## InAlN2 (P3m1): adjusting biaxial strain in the (0001) plane to reach a target density

The aim is to find the biaxial strain in the (0001) plane at which InAlN2 (P3m1) has a density of 5.291 g/cm³, to within 0.006 g/cm³. The runs use PBEsol in SIESTA. The settings available for the runs are 0, +0.5, +1 and +1.5 %, and no others.

Run one is at +0.5 %. It gives 5.368 g/cm³.

The current value is too high. From physics, stretching a crystal usually lowers its density. That points us to +1.5 %, and the run gives 5.295 g/cm³. That is within the tolerance, and the search ends after two runs.